Question: which of 11 films with (0001) faces reaches an ionisation energy of 6.7 eV, to within 0.1 eV? Candidates are run one after another with PBEsol in Quantum ESPRESSO. Here is the band gap for each candidate, taken from earlier calculations.

```
candidate       crystal structure                     film  band gap (eV)
ScInO3(0001)                  R-3                    9.6 Å           2.96
Si(0001)                 P6_3/mmc          9.5 Å, H-capped           0.76
Cu3AuO2(0001)                R-3m                    8.7 Å           0.30
CdSnO3(0001)                  R-3                   20.0 Å           1.33
YGa3O6(0001)                    –    9 Å, Y at the surface           1.47
SrCd2As2(0001)              P-3m1                   14.7 Å           0.19
ScIn3O6(0001)                   –  10 Å, Sc at the surface           2.03
AlGaO3(0001)                  R-3                    8.8 Å           3.72
Si7S2O12(0001)                  –   13 Å, S at the surface           2.95
MgSnO3(0001)                  R-3                    4.7 Å           3.15
Sn(0001)                 P6_3/mmc          7.6 Å, H-capped           0.15
```

Since earlier results for films with (0001) faces show a larger band gap mostly going with a higher ionisation energy, the search follows that pattern when choosing candidates. The first candidate is Sn(0001), with an ionisation energy of 4.6 eV. Too low. We move to a larger band gap and try ScIn3O6(0001) (2.03 eV), which gives 6.8 eV. That fits, so the search stops with this crystal.